Screening of crystals that contain aluminium by elastic constant C11

Which of 13 crystals that contain aluminium has an elastic constant C11 of 318 GPa, within 9 GPa? The elastic constant C11 is calculated with PBE in Quantum ESPRESSO 7.5, one candidate at a time.

Earlier calculations give the mean nearest-neighbour distance for every candidate, as shown in the following table.

```json
[
  {"candidate": "AlP", "structure": "wurtzite", "mean nearest-neighbour distance (Å)": 2.38},
  {"candidate": "TiAl", "structure": "WC type", "mean nearest-neighbour distance (Å)": 2.86},
  {"candidate": "Ba2AlSbO6", "structure": "P4/mmm", "mean nearest-neighbour distance (Å)": 2.16},
  {"candidate": "AlAs", "structure": "rock salt", "mean nearest-neighbour distance (Å)": 2.65},
  {"candidate": "ScAl2BiO6", "structure": "R3", "mean nearest-neighbour distance (Å)": 1.97},
  {"candidate": "AlBAs2", "structure": "P-4m2", "mean nearest-neighbour distance (Å)": 2.24},
  {"candidate": "ScAlN2", "structure": "P4/mmm", "mean nearest-neighbour distance (Å)": 2.16},
  {"candidate": "K2AlAgCl6", "structure": "Fm-3m", "mean nearest-neighbour distance (Å)": 2.64},
  {"candidate": "Al2CuRh", "structure": "P4/mmm", "mean nearest-neighbour distance (Å)": 2.60},
  {"candidate": "Al3BN4", "structure": "P-43m", "mean nearest-neighbour distance (Å)": 1.75},
  {"candidate": "AlInP2", "structure": "P-4m2", "mean nearest-neighbour distance (Å)": 2.44},
  {"candidate": "AlInCdO4", "structure": "R3m", "mean nearest-neighbour distance (Å)": 2.02},
  {"candidate": "LiAlC", "structure": "P6_3/mmc", "mean nearest-neighbour distance (Å)": 2.20}
]
```

The choice is guided by earlier results for crystals that contain aluminium, in which a larger mean nearest-neighbour distance mostly coincides with a lower elastic constant C11.

1. The search begins with Al2CuRh. Its elastic constant C11 is 208 GPa.
2. This lies below the target. With its smaller mean nearest-neighbour distance of 2.24 Å, AlBAs2 is calculated next and gives 176 GPa.
3. AlBAs2 does not follow the expected trend: its result moved away from the target. Other factors besides the mean nearest-neighbour distance matter, and further candidates are calculated. Being below the target, this calls for a smaller mean nearest-neighbour distance. Al3BN4, at 1.75 Å, gives 343 GPa.
4. The value is too high, so we turn to ScAl2BiO6, whose mean nearest-neighbour distance is larger at 1.97 Å. Its result is 324 GPa.

This crystal meets the target of 318 GPa within the tolerance, and the search stops.